We search 10 crystals of three elements for a volume per atom of 13.05 Å³, with a tolerance of 0.10 Å³. Candidates are calculated one by one using MACE-MPA-0 in MACE. Below, the candidates are listed with their known mean atomic mass.

| candidate | structure | mean atomic mass (u) |
|---|---|---|
| ZrVN2 | R-3m | 42.5 |
| TiSi4C5 | R3m | 22.0 |
| Sr4BiSb | Cmmm | 113.5 |
| SrCeH6 | R-3m | 29.2 |
| CrWP4 | Cm | 60.0 |
| Al2GaCo2 | P3m1 | 48.3 |
| VMn2Al | P4_2/mmc | 47.0 |
| TaAsO4 | Pnna | 53.3 |
| ScBN2 | Cm | 20.9 |
| Zr2HfC3 | P-3m1 | 66.2 |

Earlier results for crystals of three elements show that those with a higher mean atomic mass mostly have a larger volume per atom. This guides the choice of the next candidate.

We start with ScBN2 and obtain a volume per atom of 9.73 Å³.

Since the value is below the target, the next choice is SrCeH6, whose mean atomic mass is higher at 29.2 u. The result is 10.37 Å³.

Drawing a straight line through the last two results gives a mean atomic mass of about 64.0 u for the target. Next, then, is Zr2HfC3 (66.2 u), with 13.01 Å³.

The result matches the target of 13.05 Å³, so this is the crystal sought. The search ends after three runs.